Among 12 crystals that contain tantalum, I want the one whose density of states near the Fermi level comes to 0.382 states/eV per atom within 0.010 states/eV per atom. The density of states near the Fermi level is calculated with optB86b-vdW in VASP, candidate by candidate. Structure relaxation was done earlier, with r2SCAN.

For all candidates the mean atomic mass is known beforehand, as listed here:

```
candidate  structure  mean atomic mass (u)
TaNbWC3         P3m1                  82.3
Ta3Al5          Pmmm                  84.7
TaW2CN2           Cm                  98.1
TaO2          rutile                  71.0
Ta2Nb3N5        C2/m                  71.1
Ta2Nb3As5       C2/m                 101.5
TaVWN3          Amm2                  76.3
BaSrTa2O6     P4/mmm                  68.3
TiTaNb2C4       P2/m                  57.8
SrTaO3        I4/mcm                  63.3
Ta3Nb2N5        Amm2                  79.9
TaPd2         I4/mmm                 131.3
```

I go by a trend from earlier results for crystals that contain tantalum: the ones with a higher mean atomic mass mostly also have a higher density of states near the Fermi level.

I begin with TaVWN3 and get 0.418 states/eV per atom. The result is too high. Next is TaO2, with a mean atomic mass of 71.0 u, which is lower. It gives 0.384 states/eV per atom. This is the crystal I was looking for, and the search ends after two runs.